## Finding the strain along [100] under uniaxial stress at which TiTaVWC2 (Pm) has the wanted mean nearest-neighbour distance

At which strain along [100] under uniaxial stress does TiTaVWC2 (Pm) reach a mean nearest-neighbour distance of 2.1115 Å, within 0.0006 Å? We settle this with PBE calculations done in GPAW. The available settings are 0, +0.75, +1.5 and +2.25 %, and any answer must come from this list.

A first run at 0 % yields 2.1035 Å.

Our current value was too low. Physics helps here: stretching a crystal usually moves its atoms apart. That fixes the side of the next setting, +1.5 %, and the run there gave 2.1116 Å.

That result falls inside the tolerance, and the search ends after two runs.